The question for this part of the work was at what share of Li replaced by Na the lattice parameter a of LiC (Immm) comes to 3.694 Å, within 0.040 Å. We answered it with PBE calculations in VASP. Our runs are restricted to 0, 25, 75 and 100 %, which means any answer must come from among these points.

At 100 %, the first calculation returned 4.177 Å. After the first run, made at an extreme of the range, came out too high, the direction of the search was fixed, and the following run at 75 % produced 4.099 Å. Since the previous step moved the right way without reaching the target, the next run was placed further on, at 25 %, giving 3.813 Å. A linear estimate from the latest two points places the target at roughly 4 %, and the run at the nearest setting, 0 %, returned 3.626 Å. The settings 0 % and 25 % are neighbours, and the target of 3.694 Å lies between their results, yet both miss it by more than the tolerance allows. The closest result came from 0 %, at 3.626 Å, and a linear interpolation suggests the target would be reached at about 9 %.